The task is to find which of 13 crystals that contain oxygen has a band gap of 5.109 eV, within 0.300 eV. We calculate the band gap for one candidate at a time with GLLB-SC in GPAW 26.7.0. All structures used here were first relaxed with PBEsol.

Before starting, here is the mean atomic mass of every candidate, taken as known.

| candidate | mean atomic mass (u) |
|---|---|
| WO3 (P6/mmm) | 58 |
| SiO2 (P6_422) | 20 |
| LiRhO2 (R-3m) | 35 |
| TiSi2GeN4O2 (P1) | 26 |
| SrMg3O4 (Pm-3m) | 28 |
| MgSiO3 (R-3) | 20 |
| ZrGeO4 (C2/m) | 38 |
| SiGe3O8 (R-3) | 31 |
| ZrTi3O8 (C222) | 30 |
| RbAlO2 (Fd-3m) | 36 |
| ZrHfSe2O2 (Pmm2) | 77 |
| Al2O3 (Cmc2_1) | 20 |
| Li4TiO4 (Cmcm) | 16 |

Earlier results for crystals that contain oxygen show that those with a higher mean atomic mass mostly have a smaller band gap. We use this to guide the choice. We start with SiGe3O8, which gives 3.485 eV. To bring the result up, we choose SiO2, whose mean atomic mass of 20 u is lower. Its result is 9.564 eV. From a straight line through the last two results, the target should sit at a mean atomic mass of about 28 u. SrMg3O4, with 28 u, is the nearest remaining candidate and gives 5.062 eV. Its value is close enough to 5.109 eV, which makes it the crystal we wanted. The search took three runs.